Finding the biaxial strain in the (0001) plane that gives Rh2O3 (R-3c) a chosen mean nearest-neighbour distance

For Rh2O3 (R-3c), the mean nearest-neighbour distance should reach 2.055 Å, within 0.002 Å. The biaxial strain in the (0001) plane needed is found with PBE in VASP 6.6.1. The choice is limited to 0, +1, +2 and +3 %, since runs are possible only there.

A first run at 0 % yields 2.050 Å. The value so far is too low. Since stretching a crystal usually moves its atoms apart, the next setting is +1 %, which gives 2.058 Å. Between 0 % and +1 % no further setting exists, although the target of 2.055 Å falls between their results. Neither is close enough. +1 % comes closest, at 2.058 Å, and a straight line through both results reaches the target at roughly +0.6 %.